# Selecting from crystals of three elements by mean nearest-neighbour distance

This search looks through 8 crystals of three elements for a mean nearest-neighbour distance of 2.445 Å, within 0.040 Å. I ran PBE calculations in GPAW for one candidate after another. Known mean atomic mass of the candidates:

| candidate | mean atomic mass (u) |
|---|---|
| NaCuO (P4/mmm) | 34 |
| RbHgBr3 (cubic perovskite) | 105 |
| Zn2GeO4 (spinel) | 38 |
| Ag3BSe3 (R-3c) | 82 |
| Cd6TeS5 (P3m1) | 80 |
| NiPtSn2 (P-3m1) | 123 |
| K4I3Cl (Pm-3m) | 72 |
| LiBiSe2 (R-3m) | 93 |

To choose among the candidates, I rely on earlier results for crystals of three elements, which show that those with a higher mean atomic mass mostly have a larger mean nearest-neighbour distance.

1. I began with Ag3BSe3, whose mean nearest-neighbour distance I calculated as 2.279 Å.
2. The result is below the target. Next came RbHgBr3, with a higher mean atomic mass of 105 u, which gave 3.059 Å.
3. The two latest results, joined by a straight line, point to a mean atomic mass of roughly 87 u. I chose LiBiSe2, whose mean atomic mass of 93 u is closest, and got 2.880 Å.

The search closes without a match. Judging by the guiding rule and what I have computed so far, the mean atomic mass of the wanted crystal should be between 82 u and 93 u. Among the candidates I have not yet tried, none lies in this window. The nearest value I obtained was Ag3BSe3's, at 2.279 Å.